Sought: the biaxial strain in the (0001) plane that brings the density of Al5Ir (R-3c) to 6.09 g/cm³, within 0.01 g/cm³. Each run uses PBEsol in Quantum ESPRESSO 7.5. The choice is limited to -1.6, -0.8, 0, +0.8 and +1.6 %, since calculations are possible at these settings and at no others.

The first run, at 0 %, gives 6.07 g/cm³. It is known that stretching a crystal usually lowers its density. Because the current value is too low, the next run used -0.8 % and obtained 6.12 g/cm³. No setting reaches the target. The neighbouring settings -0.8 % and 0 % bracket 6.09 g/cm³, but neither result is within the tolerance. The closer one is 0 %, at 6.07 g/cm³, and a straight line between the two results would reach the target at about -0.32 %.